### How the isotropic strain was adjusted to set the pressure of C (Pm-3n)

The task was to find the isotropic strain that brought the pressure of C (Pm-3n) to −16.1 GPa, within 0.9 GPa. Each run was a PBEsol calculation done in the unnamed plane-wave code. We restricted ourselves to -0.36, -0.32, +0.57 and +3.77 %, because no calculations could be carried out at any other setting.

As a starting point we chose −0.36 %. The result was 1.9 GPa. At this point the value was too high. We knew that compressing the lattice raises the pressure, so we chose +0.57 % as the next setting, on the side that this pointed to. It gave −2.9 GPa. From the last two points, a straight line gave about +3.127 % for the target. The nearest available setting was +3.77 %. It gave −15.5 GPa. That result fell within the tolerance of the target, and we ended the search after three runs.